Task: find which of 11 crystals that contain indium has a formation energy of −0.53 eV/atom, within 0.03 eV/atom. Formation energy calculated one candidate at a time with PBEsol in VASP 6.6.1.

Earlier calculations give the following volume per atom for the candidates.

| candidate | volume per atom (Å³) |
|---|---|
| Sc6InSnB2 (Fm-3m) | 19.71 |
| InAgS2 (I-42d) | 23.85 |
| In5Pb3 (C222) | 27.50 |
| CeZn2In3Rh (P-4m2) | 20.90 |
| In4CoAg6Au (Cm) | 17.66 |
| AlInB4N6 (P3m1) | 7.99 |
| Al3GaIn2Sb2As4 (Cm) | 26.52 |
| In2AgSn2 (I4mm) | 23.86 |
| In3SbAsP (P3m1) | 29.32 |
| GaInBiP (P3m1) | 28.13 |
| YSc2InO6 (R3) | 12.52 |

Guide for the search: in earlier results for crystals that contain indium, formation energy mostly rises with volume per atom, a larger volume per atom going with a higher formation energy.

Start with Al3GaIn2Sb2As4: −0.23 eV/atom.

Above target, so smaller volume per atom next: In2AgSn2, volume per atom 23.86 Å³, gives 0.00 eV/atom.

Away from the target with In2AgSn2, contrary to what volume per atom suggested. Continuing the search. A result above the target calls for a crystal with a smaller volume per atom. The next candidate, Sc6InSnB2 (19.71 Å³), gives −0.53 eV/atom.

That meets the target of −0.53 eV/atom, so this crystal is the one looked for. Stopped after three runs.